Fe2NiB3 (Cmcm): setting the maximum atomic spin moment through the choice of biaxial strain in the (001) plane

To find the biaxial strain in the (001) plane at which Fe2NiB3 (Cmcm) has a maximum atomic spin moment of 0.358 μB (within 0.020 μB), I ran a series of PBE calculations in VASP. It should be said that the calculations are restricted to -4.5, -3, -1.5 and 0 %.

At 0 %, the calculation gives 0.772 μB. An extreme setting was used first, and the value it produced is too high. The remaining options are all on one side, so the next run is at −3 %, with the result 0.521 μB. Drawing a straight line through the two most recent points puts the target near −4.9 %, so the next run is at −4.5 %, the closest setting available, and it yields 0.358 μB. With the result inside the tolerance, the search stops at this point.